At which pressure does the lattice thermal conductivity at 300 K of LiF (rock salt) reach 22.52 W/(m K), within 0.60 W/(m K)? We answer this with PBEsol calculations in VASP 6.6.1. The calculations can be set up for the following settings and no others: 0, 3, 4.5 and 6 GPa.

The search begins at 0 GPa, with a result of 14.27 W/(m K). The first result, taken at an end of the range, was too low. This leaves only one direction open. Running with 3 GPa gives 19.92 W/(m K). A straight line through the last two runs reaches the target at about 4.4 GPa. The nearest available setting is 4.5 GPa, which gives 22.86 W/(m K). This falls within the tolerance. The search is complete after three runs.